Choice of pressure for a set mean nearest-neighbour distance of ZnCu (CsCl type)

Which pressure gives ZnCu (CsCl type) a mean nearest-neighbour distance of 2.463 Å? The tolerance is 0.003 Å. Runs with PET-OMAD-S in UPET 0.3.1 settle this. Each run must use one of the settings 0, 2.5, 5, 7.5 and 10 GPa.

A first calculation at 0 GPa yields 2.519 Å.

The result up to now is too high. The relevant fact is that pressure usually brings the atoms closer together. This points toward 2.5 GPa. At 2.5 GPa the value is 2.503 Å.

The direction was right, the step too short. A run at 5 GPa goes further. The result is 2.488 Å.

The last two runs define a straight line. It meets the target at about 9.2 GPa. At 10 GPa, the nearest setting, the value is 2.463 Å.

This is close enough to the target. No further runs are needed.